## Finding the biaxial strain in the (0001) plane that gives BaSr2Ti3O9 (P-3m1) a chosen minimum direct gap

We want to know at which biaxial strain in the (0001) plane the minimum direct gap of BaSr2Ti3O9 (P-3m1) comes to 1.88 eV, allowing a deviation of 0.01 eV. Calculations with PBEsol in ABINIT give the answer. Keep in mind that the settings are fixed in advance. Only 0, +0.75, +1.5 and +2.25 % can be used.

The search begins with a run at +0.75 %, which gives 2.04 eV. The result lies too high. One point alone does not show the trend, so we add a run at +1.5 %, which yields 1.96 eV. Following a straight line through the last two points, the target should lie near +2.25 %. So the next run is at +2.25 %, the closest setting, and gives 1.88 eV. Since this is close enough to 1.88 eV, the search is complete.